The minimum direct gap of WMoS4 (C2/m) is to reach 1.45 eV, within 0.01 eV, by a suitable choice of pressure. Calculations with PBE+D3(BJ) in the unnamed code find it. The search is restricted to 0, 1.5, 3 and 6 GPa, since no other settings can be run.

The first run, at 1.5 GPa, gives 1.52 eV. The value is above the target, but one point gives no direction. A second run at 6 GPa gives 1.45 eV. Close enough to 1.45 eV, within the tolerance. Done.